Which share of Mo replaced by Ta gives Mo (bcc) a mean nearest-neighbour distance of 2.83 Å? We accept any result within 0.01 Å. To find out, we run MACE-MPA-0 calculations in MACE. Only the following settings can be chosen for a run: 0, 37.5, 50, 75 and 100 %.

First we try 50 %. We obtain 2.80 Å. This value is too low. One run does not tell us which way to go. So we make a second run at 100 %, which gives 2.87 Å. Draw a straight line through the last two runs. It reaches the target at about 71 %. The nearest available setting is 75 %, which gives 2.83 Å. The result is close enough to the target of 2.83 Å. We can stop the search now.

The next table repeats each run from the steps above. The rows follow the order of the runs.

```
share replaced (%),mean nearest-neighbour distance (Å)
50,2.80
100,2.87
75,2.83
```